# Searching among crystals that contain lanthanum for a target formation energy

Using PBEsol in CP2K 2026.2, we calculate the formation energy of 13 crystals that contain lanthanum one at a time until one comes to −0.76 eV/atom, within 0.10 eV/atom. The volume per atom of each candidate is known from earlier calculations and is listed below.

| candidate | volume per atom (Å³) |
|---|---|
| LaNbSn2O6 (P4/mmm) | 16.12 |
| LaLuTaNbO8 (P2) | 12.67 |
| La2Al2InSb (Imm2) | 26.64 |
| LaY3Ta2Nb2O16 (C2) | 12.47 |
| NaLaZr2O6 (I-42m) | 13.46 |
| La4MgP4O (P-43m) | 24.32 |
| LaS (rock salt) | 24.82 |
| LaGaGe (P-6m2) | 23.03 |
| La2Y2O (P4/mmm) | 25.30 |
| LaNi5 (P6/mmm) | 13.84 |
| La3Co2 (R-3) | 24.11 |
| LaY2Sc3O9 (Cm) | 12.76 |
| LaYAl2O6 (R32) | 10.59 |

Earlier results for crystals that contain lanthanum show that those with a larger volume per atom mostly have a higher formation energy. This guides the choice of the next candidate.

1. We calculate LaY3Ta2Nb2O16 first and obtain −3.30 eV/atom.
2. To bring the value up, we pick La3Co2, whose volume per atom of 24.11 Å³ is larger. This yields 0.06 eV/atom.
3. A linear estimate based on the last two results suggests a volume per atom of about 21.27 Å³. We therefore calculate LaGaGe, whose volume per atom of 23.03 Å³ is the nearest remaining, and find −0.77 eV/atom.

Since the result lies within the tolerance, this is the crystal sought and no further candidates need checking.